HfTiO4 (P2_1): vary strain along [001] under uniaxial stress until the mean nearest-neighbour distance is 1.985 Å (tolerance 0.001 Å). Calculated with r2SCAN using VASP. Runs are available only at 0, +1, +2 and +3 %.

The first calculation, at 0 %, gives 1.989 Å. Result of the first run is above the target. That run already sat at the limit of the range, so the search can only move one way. +1 % gives 1.985 Å. This is within the tolerance around the target of 1.985 Å, so the search ends here after two runs.